The aim here is to find the biaxial strain in the (0001) plane at which the effective hole mass of MoS2 (R3m) comes to 0.670 mₑ, within 0.004 mₑ. Each step is an r2SCAN calculation run in Quantum ESPRESSO. We take the structures as relaxed with PBE+D3(BJ), a separate method from the one behind the tabulated values. Calculations are available only at -1, -0.5, 0, +0.5 and +1 %, so the answer has to be one of these settings.

At 0 %, the starting point, the result is 0.648 mₑ.

We are below the target, but one result is not enough to fix the direction. A run at +1 % gives 0.607 mₑ.

Fitting a straight line to the last two runs puts the target at about −0.54 %. We take −0.5 %, as close as we can get, and find 0.671 mₑ.

This is within the tolerance, so the search ends here.